The aim is to find the thickness of a film with (100) faces that gives Al4Ni3Pt (Cmmm) a mean nearest-neighbour distance of 2.4677 Å, within 0.0010 Å. This is worked out with a series of calculations using PBEsol in Quantum ESPRESSO 7.5. Runs are possible at 5.8, 8.7, 11.6 and 14.6 Å, and at no other settings.

At 8.7 Å, the first calculation comes out at 2.4631 Å.
That lies below the target. To see which way to go, a second run is made at 5.8 Å, and it gives 2.4219 Å.
Since the value drifted further from the target, we switch to the other side, at 11.6 Å, and get 2.4679 Å.
With this result inside the tolerance, the search is complete after three runs.